We search 12 crystals of two elements for a crystal with an elastic constant C11 of 57.4 GPa, accepting deviations up to 10.0 GPa. Each candidate is calculated separately with SevenNet-l3i5 in SevenNet. For each candidate, the mean nearest-neighbour distance is already known from previous calculations, as the table shows.

```
candidate,mean nearest-neighbour distance (Å)
LaSe (rock salt),3.05
Ca3In2 (P4/mbm),3.33
Nb5Se4 (I4/m),2.66
Ta4C5 (I4/m),2.19
SnS (rock salt),2.92
ZnS (rock salt),2.56
RuSi (CsCl type),2.55
SiO2 (P4_12_12),1.62
La2O3 (P-3m1),2.44
CaPb3 (Cu3Au type),3.52
AlRu (CsCl type),2.60
Ni7Au (P4/mmm),2.49
```

The choice of candidate follows a trend seen in earlier results for crystals of two elements: where the mean nearest-neighbour distance is larger, the elastic constant C11 is mostly lower.

1. The calculation for SnS, the first candidate, yields 123.3 GPa.
2. Since the result lies above the target, we turn to a crystal with a larger mean nearest-neighbour distance, namely LaSe at 3.05 Å. It gives 182.1 GPa.
3. With LaSe the value moved in the wrong direction, so the mean nearest-neighbour distance alone does not decide the result. Nevertheless, the search is continued. Because the last result is too high, we move to CaPb3, whose mean nearest-neighbour distance of 3.52 Å is larger. The calculation yields 41.5 GPa.
4. From the last two results on a straight line, the target lies at about 3.47 Å in mean nearest-neighbour distance. The run on Ca3In2 (3.33 Å) gives 50.1 GPa.

The crystal therefore matches the target within the tolerance and is the one the search was looking for.